Selection among films with (11-20) faces that contain tin by electron affinity

The question is which of 14 films with (11-20) faces that contain tin has an electron affinity of 3.515 eV, within 0.060 eV. The electron affinity is calculated for one candidate at a time with LDA in CP2K. The structures used here come from an earlier relaxation with PBEsol. The band gap of every candidate is known from earlier calculations. It is listed below.

```
candidate           crystal structure                    film  band gap (eV)
HgSnN2(11-20)                    P3m1                   5.3 Å          0.237
GeSn2Te2Se(11-20)                P3m1                   6.4 Å          0.338
Sc2Ni2SnTe(11-20)                 R3m                   4.3 Å          0.247
NaSnN(11-20)                   P6_3mc                   8.3 Å          0.591
SnPb2Se3(11-20)                 P-3m1                   8.5 Å          0.689
SiGe3Sn2(11-20)                  P3m1         6.3 Å, H-capped          1.215
Si2Ge3Sn(11-20)                  P3m1         8.1 Å, H-capped          1.185
Si3GeSnC3(11-20)                  R3m                   6.7 Å          0.205
Hg5Ge3Sn2S5(11-20)                  –  9 Å, Sn at the surface          0.490
SiGeSn2(11-20)                    R3m         8.6 Å, H-capped          0.972
SnC(11-20)                       P3m1                   3.5 Å          0.247
SiGe2Sn(11-20)                   P3m1         4.1 Å, H-capped          2.500
Si2GeSn(11-20)                   P3m1         4.1 Å, H-capped          2.529
Si3Ge2Sn(11-20)                  P3m1         6.0 Å, H-capped          1.506
```

Earlier results for films with (11-20) faces that contain tin show a trend. Those with a larger band gap mostly have a smaller electron affinity. This guides the choice of candidate.

Candidate one is SnPb2Se3(11-20). The calculated value is 4.019 eV. The value is too high. The search moves to a larger band gap. For SiGe3Sn2(11-20), with 1.215 eV, the result is 3.347 eV. If the last two results are joined by a straight line, the target corresponds to a band gap of roughly 1.083 eV. Among those not yet calculated, Si2Ge3Sn(11-20) (1.185 eV) is nearest, and the result is 3.230 eV. The calculation for Si2Ge3Sn(11-20) did not bring the target closer. Clearly the band gap does not decide alone. The search continues. A result that is too low calls for a smaller band gap. The candidate SiGeSn2(11-20) has 0.972 eV. It yields 3.515 eV. This crystal is the one that was looked for.